We searched for the pressure at which the lattice parameter a of ZnCO3 (R-3c) equals 4.581 Å to within 0.005 Å. All runs used PBEsol as implemented in VASP. Only the settings 0, 5, 10, 15 and 20 GPa can be computed.

The first run, at 0 GPa, gave 4.665 Å.

So far the result is too high. It is known that pressure usually shortens the lattice parameters. The search therefore moves to 5 GPa. There the value is 4.631 Å.

Since the last step moved toward the target without reaching it, we went on to 10 GPa. This gave 4.604 Å.

Drawing a straight line through the last two results gives about 14.3 GPa for the target. The closest setting available, 15 GPa, gave 4.580 Å.

This lies within the tolerance of the target value. No further runs are needed.